Goal: a density of states near the Fermi level of 0.478 states/eV per atom for Li2TiNiS4 (P2/m), within 0.007 states/eV per atom, by choosing the strain along [001] under uniaxial stress. Method: PBEsol, run in VASP. Only the settings -2, -1, 0, +1 and +2 % are open to us.

The starting point is 0 %. There the value is 0.501 states/eV per atom. This value is too high. One run does not show which way to go. So a second run is made at −1 %, and it gives 0.542 states/eV per atom. A straight line through the last two runs reaches the target at about +0.6 %. The nearest available setting is +1 %. It gives 0.474 states/eV per atom. The target was 0.478 states/eV per atom. This result lies within the tolerance, so we stop after three runs.